This section searches 9 crystals of space group R3m for an elastic constant C44 of 13.2 GPa within 0.9 GPa. Each candidate is calculated in turn with PET-MAD-S 1.6 in UPET.

Previous calculations already determine the mean nearest-neighbour distance for every candidate, which the table summarises.

```
candidate    mean nearest-neighbour distance (Å)
SiPb3                                     2.7626
Al2In3As2P3                               2.4770
In5SbAsP3                                 2.5944
Ga4InAs3P2                                2.4190
Mg5SeS4                                   2.4622
Zn5Te2Se2S                                2.4559
NbMoSiC                                   2.2716
Sr2ClF3                                   2.5078
Mg5Te3Se2                                 2.6746
```

For crystals of space group R3m, earlier results link a larger mean nearest-neighbour distance to a mostly lower elastic constant C44, and the search relies on this link. We begin with NbMoSiC, which gives 105.9 GPa. This is too high, so we turn to a crystal with a larger mean nearest-neighbour distance: SiPb3, with 2.7626 Å, which gives 13.2 GPa. The result matches the target within the tolerance, which identifies this crystal as the one sought.